At which pressure does the volume per atom of Pd (fcc) reach 13.98 Å³, within 0.07 Å³? Calculations with PBE in VASP 6.6.1 are used to find out. For this, the options are 0, 5, 10 and 20 GPa, with nothing outside that list.

At 0 GPa, the first result is 15.31 Å³. The value so far is too high. Since pressure lowers the volume per atom, the next run uses 10 GPa, which gives 14.53 Å³. Using a straight line through the two latest runs, the estimate is about 17.1 GPa. The nearest setting available is 20 GPa. Result: 13.95 Å³. This result is within tolerance, and the search is done.

Below is a summary of all runs, in the same order in which they were carried out.

```
pressure (GPa),volume per atom (Å³)
0,15.31
10,14.53
20,13.95
```